The search covers 10 crystals of space group P6_3/mmc that contain carbon, with the goal of a mean nearest-neighbour distance of 2.50 Å within 0.01 Å. One candidate at a time is calculated with LAK, run in VASP.

The mean atomic mass of each candidate is known beforehand and appears in the table below.

```
candidate  mean atomic mass (u)
GaC                       40.87
TiTa2AlC2                 76.80
Hf2InC                   120.95
TaC                       96.48
C                         12.01
Cr2AlC                    35.75
AlC                       19.50
Ti3GeC2                   40.04
Ta2PC                    101.22
AlW3C2                   100.42
```

Previous work on crystals of space group P6_3/mmc that contain carbon indicates that a higher mean atomic mass usually accompanies a larger mean nearest-neighbour distance. This relation helps decide which candidate to try next.

Starting with AlW3C2, we obtain 2.25 Å. To raise the value toward the target, we move to a higher mean atomic mass with Hf2InC, whose mean atomic mass is 120.95 u. Its result is 2.51 Å. The result falls within the tolerance, so this crystal is the one sought, found after two runs.